# Finding the biaxial strain in the (100) plane that gives ZrHf3Se2S6 (Cm) a prescribed strain normal to the plane

At what biaxial strain in the (100) plane does the strain normal to the plane of ZrHf3Se2S6 (Cm) come to 0.47 %? A result within 0.09 % is accepted, and each run is made with PBE+D3(BJ) in VASP. Only a limited set of settings is available for the calculations, namely -2.4, -1.2, +1.2 and +2.4 %.

At −2.4 %, the calculation yields 0.86 %. It is known that a crystal that is stretched in a plane usually gets thinner across it. With the current value too high, the setting is therefore moved to −1.2 %, and 0.45 % is obtained. The required value, 0.47 %, is reproduced within the tolerance, and the search is concluded. If the results are interpolated, exactly 0.47 % is expected at about −1.26 %.